The question addressed here is what uniaxial strain along z gives KMgF3 (cubic perovskite) an energy above the undeformed crystal of 1.5 meV/atom, to within 0.2 meV/atom. Each step is a calculation with PBE, carried out in the unnamed code. The available settings are limited to +0.6, +1.2, +1.8, +2.4 and +3 %.

A first calculation at +3 % returns 4.1 meV/atom. The current value is too high, and the energy rises as the crystal is deformed further. The search therefore continued with +1.8 %, which produced 1.5 meV/atom. The value is accepted, being within the tolerance, and the search ends.